We search for the pressure at which the lattice parameter a of CdPbTe2 (P3m1) reaches 4.4482 Å within 0.0050 Å, using LDA calculations in GPAW. The available settings are limited to 0, 0.5, 1, 1.5 and 2 GPa.

The search begins at 0 GPa, which gives 4.5017 Å. So far the result is too high. From physics, pressure usually shortens the lattice parameters. This points to 1 GPa, and the run gives 4.4486 Å. This value is within the tolerance, which ends the search.